**Search over biaxial strain in the (010) plane for a specified volume per atom of NiRuGe2 (P2_1)**

The aim is to find the biaxial strain in the (010) plane that brings the volume per atom of NiRuGe2 (P2_1) to 13.92 Å³, within a tolerance of 0.01 Å³. The calculations are carried out with SevenNet-0 in SevenNet 0.13.0. No settings other than -3, -1.5, 0, +1.5 and +3 % could be computed in this series.

The initial run at +3 % returned 14.13 Å³. Since the value so far is too high and stretching a crystal usually gives it more volume, the search continued with +1.5 %. This run gave 14.02 Å³. A straight line through the last two runs reaches the target at about +0.1 %. The nearest available setting, 0 %, gave 13.97 Å³. According to a linear estimate based on the last two runs, the target lies at about -1.5 %. The nearest possible setting is -1.5 %, and it gave 13.92 Å³. The result agrees with the target of 13.92 Å³ within the tolerance, so no further runs are needed. The search took four runs.

For reference, all runs are collected in the following table in chronological order.

```
strain (%)  volume per atom (Å³)
3                          14.13
1.5                        14.02
0                          13.97
-1.5                       13.92
```